We look for the biaxial strain in the (0001) plane that gives InTe (P6_3/mmc) a volume per atom of 34.713 Å³, to within 0.090 Å³, using PBE+D3(BJ) in Quantum ESPRESSO 7.5. The only settings we can calculate are -3.6, -2.4, -1.2 and 0 %.

At 0 % the calculation returns 35.276 Å³. So far the value is too high, and stretching a crystal usually gives it more volume. This points to -1.2 % as the next setting. It gives 34.693 Å³. This meets the target of 34.713 Å³, so no further runs are needed. Between the runs, interpolation places exactly 34.713 Å³ at roughly -1.16 %.